Wanted is the biaxial strain in the (110) plane at which the Fermi velocity of PtRh (P4/mmm) comes to 3.75 ×10⁵ m/s, give or take 0.01 ×10⁵ m/s. The answer comes from calculations with optB88-vdW in SIESTA. Results can be obtained at -1.6, 0, +0.8 and +1.6 % only.

The first run is at 0 % and gives 3.69 ×10⁵ m/s. The value is too low. A single run gives no direction, so the next try is at +1.6 %. The result is 3.58 ×10⁵ m/s. By a straight line through the last two results, the target lies at about -0.87 %. The nearest setting available is -1.6 %. There the result is 3.75 ×10⁵ m/s. This lies within the tolerance. The search ends after three runs.